At which strain along [001] under uniaxial stress does ZrTiSi3Ge (C2) attain a density of 5.365 g/cm³ within 0.006 g/cm³? I address this question with LDA in CP2K. The settings available to me were 0, +1.2, +2.4 and +3.6 %, and I have no results in between.

At 0 %, the first calculation yields 5.399 g/cm³.

At this point my result was too high. It is known that stretching a crystal usually lowers its density, so the next setting I chose was +1.2 %, and it yielded 5.361 g/cm³.

The result agrees with 5.365 g/cm³ within the tolerance, which concluded the search. In total I made two runs.